This search looks for the biaxial strain in the (0001) plane that gives AlGa2As3 (P3m1) a maximum zone-centre phonon frequency without LO shift of 360.55 cm⁻¹ ± 1.00 cm⁻¹. The runs are made with PBEsol in GPAW. Runs are possible only at -1.5, 0, +1.5 and +3 %.

The search begins at +3 %, which gives 354.38 cm⁻¹. The first run used a setting at one end of the range. Its value was too low. Only settings on one side remain. The next run uses +1.5 %. It gives 358.51 cm⁻¹. The value moved the right way but is still short of the target. Going on to -1.5 % gives 369.13 cm⁻¹. The results at -1.5 % and +1.5 % lie on either side of the target. The run at 0 % lies between them and gives 363.26 cm⁻¹. The results for 0 % and +1.5 % lie on either side of 360.55 cm⁻¹. These are neighbouring settings. Neither falls within the tolerance. The closer result comes from +1.5 %: 358.51 cm⁻¹. A straight line between them would reach 360.55 cm⁻¹ near +0.9 %.